# Finding the biaxial strain in the (0001) plane at which Si7GeSn2 (R3m) has the desired in-plane stress

At what biaxial strain in the (0001) plane does the in-plane stress of Si7GeSn2 (R3m) reach 1.6 GPa, within 0.3 GPa? This is determined by calculations with GFN1-xTB in tblite. Runs can be carried out at the following settings only: -3, -1.5, +1.5 and +3 %.

A first run is made at -3 %. It gives -3.6 GPa.

As more stretching needs more tensile stress, and the present result is too low, the setting -1.5 % lies on the appropriate side. Its run gives -1.7 GPa.

The last two runs, joined by a straight line, point to about +1.1 %. At +1.5 %, the nearest setting available, the result is 1.7 GPa.

Since this is within the tolerance, the search is closed, having taken three runs in total.

All runs described above are listed below in the order in which they were made.

| strain (%) | in-plane stress (GPa) |
|---|---|
| -3 | -3.6 |
| -1.5 | -1.7 |
| 1.5 | 1.7 |